Finding a crystal with a target volume per atom among crystals of two elements

The task is to find which of 11 crystals of two elements reaches a volume per atom of 27.23 Å³ ±0.50 Å³. Candidates are run one by one with optB88-vdW in VASP 6.6.1. The table gives the mean atomic mass, known beforehand for all candidates.

| candidate | mean atomic mass (u) |
|---|---|
| MnSn2 (I4/mcm) | 97 |
| CdO (rock salt) | 64 |
| GaAs (zinc blende) | 72 |
| BAs (zinc blende) | 43 |
| SnO2 (P4_2/mnm) | 50 |
| BAs (CsCl type) | 43 |
| Ag2O (Pn-3m) | 77 |
| Al2O3 (R-3) | 20 |
| HgS (zinc blende) | 116 |
| LiHg (CsCl type) | 104 |
| WC (WC type) | 98 |

Among crystals of two elements, those with a higher mean atomic mass have mostly had a larger volume per atom in earlier results. That guides which candidate to try.

First candidate WC, result 10.60 Å³.

As the value fell short of the target, HgS, whose mean atomic mass is higher at 116 u, was calculated next and gave 26.88 Å³.

This crystal fits, so the search stops.